**Screening of phosphorus-doped crystals for a target value of substitution energy**

For 15 phosphorus-doped crystals, the task is to find one whose substitution energy equals -1.53 eV within 0.30 eV, by calculating the substitution energy of single candidates in SevenNet 0.13.0 with SevenNet-0.

The change in volume per atom of each candidate is known from earlier calculations and is listed below.

```
candidate   crystal structure                     defect  change in volume (%)
Hf3Ti3N4O6               Amm2  P-doped, cell of 48 atoms                   1.5
Mg4Te3Se                P-4m2  P-doped, cell of 32 atoms                   0.0
KS                      P-62m  P-doped, cell of 36 atoms                   1.1
Zr2Ta5C7                 R-3m  P-doped, cell of 42 atoms                   1.8
Zn5CdO6                  P3m1  P-doped, cell of 48 atoms                   2.3
BaAl2Se2S2               Cccm  P-doped, cell of 28 atoms                   0.5
PdTe2               CdI2 type  P-doped, cell of 27 atoms                  -0.3
ReB2                 P6_3/mmc  P-doped, cell of 24 atoms                   2.0
SiGe                       Cm  P-doped, cell of 36 atoms                  -0.1
Hf3TiC4                  R-3m  P-doped, cell of 32 atoms                   2.0
Y2Ti2O7                 Fd-3m  P-doped, cell of 44 atoms                   5.4
ZnS               zinc blende  P-doped, cell of 32 atoms                   0.4
HfTi4N5                  C2/m  P-doped, cell of 30 atoms                   3.3
Zn3CdO4                  P3m1  P-doped, cell of 32 atoms                   3.5
Si4GeC3                 P-43m  P-doped, cell of 32 atoms                  -1.1
```

Among phosphorus-doped crystals, a larger change in volume per atom has mostly been found together with a higher substitution energy in earlier results, and the search is guided accordingly.

Starting with P-doped SiGe, a value of -0.03 eV was obtained. As the last result is too high, P-doped Si4GeC3, with a smaller change in volume per atom (-1.1 %), was calculated next and gave -1.69 eV. The value falls within the tolerance, so the search was stopped at this crystal.